### Target volume per atom for NiPtSiGe (Pmn2_1), varying the biaxial strain in the (100) plane

This search looks for the biaxial strain in the (100) plane that brings the volume per atom of NiPtSiGe (Pmn2_1) to 13.859 Å³, within 0.010 Å³, using LDA in SIESTA. Calculations are available at 0, +0.8, +1.6 and +2.4 % and at no other settings.

The first run, at +2.4 %, gives 14.098 Å³. Stretching a crystal usually gives it more volume. With the current value too high, that points to +0.8 %, which gives 13.941 Å³. Drawing a straight line through the last two results puts the target near -0.04 %. Next run at 0 %, the nearest available, gives 13.860 Å³. The search ends with this run, as the result lies within the tolerance.